## Targeting a given Debye temperature within crystals that contain yttrium

Calculations with PBEsol in VASP 6.6.1 were performed for one candidate at a time, to identify which of 11 crystals that contain yttrium has a Debye temperature of 273.3 K within 20.0 K. Values of the mean nearest-neighbour distance from earlier calculations are collected below for all candidates.

```
candidate,mean nearest-neighbour distance (Å)
Y2ScGaN4 (P2/m),2.2484
YSi (Cmcm),2.7035
YNbO4 (P2_1),2.0160
YMg2B6 (R-3m),2.0593
YScAlInN4 (P2/m),2.1956
Y3Cu2Au (P-3m1),2.9413
YAlInN3 (P3m1),2.2346
YIn3N4 (Pm-3m),2.3566
YZrB4 (Pmmm),2.0803
LaYSe3 (P3m1),2.8881
YAg2B2C (I4/mmm),1.9461
```

Earlier results for crystals that contain yttrium show that those with a larger mean nearest-neighbour distance mostly have a lower Debye temperature. This trend guided the choice of candidates. For Y2ScGaN4, the first candidate, the calculated Debye temperature is 591.1 K. The result is too high. The next candidate, YSi, has a larger mean nearest-neighbour distance (2.7035 Å) and gives 458.0 K. Since the value exceeds the target, Y3Cu2Au was taken next because of its larger mean nearest-neighbour distance of 2.9413 Å. The result is 262.0 K. This crystal meets the criterion, and the search stops here.